Our goal was a lattice parameter a of 4.22 Å, within 0.01 Å, for InSbTe3 (single layer). The question was which share of Te replaced by Se gave this, and we found out by calculation with PET-OMat-S+D3(BJ) in UPET 0.3.1. We restricted ourselves to 0, 16.7, 66.7, 83.3 and 100 %, because no calculations could be carried out at any other setting.

We started at 100 % and got 4.00 Å. We had started at one end of the range, and the result there was already too low. Because no setting lay further out on that side, the search could only continue in the other direction. The next run used 66.7 % and returned 4.08 Å. The value moved toward the target but did not reach it. We went further to 16.7 %, which gave 4.22 Å. This met the target of 4.22 Å within the tolerance, so we stopped.